Runs with PBE in Quantum ESPRESSO 7.5 were used to locate the biaxial strain in the (110) plane at which the mean nearest-neighbour distance of NaCl (rock salt) equals 2.859 Å to within 0.002 Å. The set of possible settings is fixed: -1.2, 0, +1.2 and +2.4 %.

At +2.4 %, the first calculation gives 2.865 Å. So far the value is too high. The next setting follows from the fact that stretching a crystal usually moves its atoms apart, which points to 0 %. Its result is 2.852 Å.

A linear estimate from the last two points puts the target near +1.3 %. The closest setting that can be run is +1.2 %, and it gives 2.858 Å. At +1.2 % the result is 2.858 Å, so the target is met after three runs.